The target is a Young's modulus of 127.9 GPa, within 7.0 GPa. There are 10 crystals of space group P-6m2 that contain germanium to choose from. Candidates are calculated one by one, using PBEsol in the unnamed code. The mean nearest-neighbour distance of every candidate is known from earlier calculations. Here they are.

| candidate | mean nearest-neighbour distance (Å) |
|---|---|
| Mn2CoIrGe2 | 2.4258 |
| SrCdGe | 2.8946 |
| HfTiGe2 | 2.7391 |
| ZrTiGe2 | 2.7512 |
| NbRuGe | 2.5854 |
| W2SiGe | 2.5157 |
| Cr3Ge2 | 2.3295 |
| Ti4InGeC2 | 2.2915 |
| BaAlGe | 2.8552 |
| Co3Ge2 | 2.3036 |

Among crystals of space group P-6m2 that contain germanium, a larger mean nearest-neighbour distance mostly goes with a lower Young's modulus. Earlier results show this. We use it to pick the next candidate.

First comes Cr3Ge2. Its result is 192.4 GPa.

The value is too high. The next crystal, W2SiGe, has a larger mean nearest-neighbour distance: 2.5157 Å. It gives 297.7 GPa.

W2SiGe shows the limits of the guide. Its result is further from the target. The mean nearest-neighbour distance does not explain everything. The search goes on. Since the value is too high, the next candidate should have a larger mean nearest-neighbour distance. We choose SrCdGe (2.8946 Å), which gives 66.6 GPa.

The last two results define a straight line. That line meets the target at a mean nearest-neighbour distance near 2.7941 Å. So ZrTiGe2 is next, at 2.7512 Å. It yields 131.6 GPa.

This crystal meets the target of 127.9 GPa. The search is complete.